We searched 10 crystals of three elements for one with a maximum zone-centre phonon frequency without LO shift of 416.3 cm⁻¹, within 8.0 cm⁻¹. Each candidate was calculated in turn with PET-MAD-S 1.6 in UPET. The table below lists the volume per atom of each candidate from earlier calculations.

```
candidate,structure,volume per atom (Å³)
Ga5GePb2,P3m1,24.9
Ti3TaW4,Cmmm,16.5
Si5SnC6,P3m1,11.3
In5As2P3,C2,26.8
Zr2SiGe,Pmn2_1,18.2
Ta2AsP,Imm2,16.5
In5SbP4,Imm2,27.3
LaIrPb3,I4mm,27.9
W2Si3Ge,Amm2,13.8
Sr2NCl,R-3m,23.2
```

We guided the choice by a trend seen in earlier results for crystals of three elements. Those with a larger volume per atom mostly show a lower maximum zone-centre phonon frequency without LO shift.

Ta2AsP was calculated first. It gives 372.4 cm⁻¹. The result falls short of the target. W2Si3Ge, with its smaller volume per atom of 13.8 Å³, gives 416.2 cm⁻¹. This is the crystal that was sought.